For TiSi (Pnma), I want to know at which biaxial strain in the (100) plane the density equals 4.328 g/cm³ to within 0.008 g/cm³. I run the unnamed code with PBEsol at a series of settings to find out. I have set up calculations at -0.8, 0, +0.8 and +1.6 % only. Settings between these values are not possible.

I started at 0 %, which gives 4.349 g/cm³. The value so far was too high. Since stretching a crystal usually lowers its density, I moved to +1.6 %, on the side this points to, and obtained 4.269 g/cm³. The runs at 0 % and +1.6 % lie on either side of the target. At +0.8 %, between the two, I get 4.309 g/cm³. Neither 0 % nor +0.8 % gives a result within the tolerance, although they are neighbouring settings and the target of 4.328 g/cm³ lies between their results. The nearest I can get is +0.8 %, with 4.309 g/cm³. By a straight line between the two results, the target would be reached at about +0.42 %.